To find which of 12 crystals that contain indium reaches a maximum zone-centre phonon frequency without LO shift of 209 cm⁻¹, to within 20 cm⁻¹, the candidates go through PET-OMat-S calculations in UPET one at a time. Each candidate's mean nearest-neighbour distance has been calculated before. The values are as follows.

```
candidate          mean nearest-neighbour distance (Å)
In2Cu (P4/mmm)                                  2.7783
InAgAu4Sn6 (P3m1)                               2.8666
AlGaInP3 (Cm)                                   2.4086
InCd2CuS4 (I-42m)                               2.4173
In2GeS4 (I-4m2)                                 2.5494
YSc2InN4 (Cmmm)                                 2.3252
In3Ni2Ag (Cmmm)                                 2.6852
InCuO2 (R-3m)                                   1.9355
YIn2N3 (P-3m1)                                  2.3852
InCu2Au2 (P3m1)                                 2.7166
AlIn3As4 (P-43m)                                2.5715
GaIn2SbP2 (Imm2)                                2.5036
```

The search is guided by earlier results for crystals that contain indium, in which a larger mean nearest-neighbour distance usually came with a lower maximum zone-centre phonon frequency without LO shift. Calculated first, AlGaInP3 yields a maximum zone-centre phonon frequency without LO shift of 413 cm⁻¹. The value is above the target, so the next choice is InCu2Au2, with a larger mean nearest-neighbour distance of 2.7166 Å, and it gives 221 cm⁻¹. The value lies within the tolerance, which makes this crystal the answer to the search.